## Finding the biaxial strain in the (001) plane at which SnO2 (rutile) attains a chosen band gap

Using G0W0@PBE in VASP, I searched for the biaxial strain in the (001) plane at which the calculated band gap of SnO2 (rutile) equals 2.074 eV to within 0.020 eV. Before these calculations, I had relaxed all structures with PBEsol. Calculations can be carried out only at the following settings: 0, +1.5, +3 and +4.5 %.

The initial calculation at 0 % resulted in 2.277 eV. Starting from an extreme setting gave a value that was too high. With every remaining setting on one side, +1.5 % was tried next, and the result was 2.070 eV. This lies within the tolerance around the target of 2.074 eV, so I ended the search after two runs.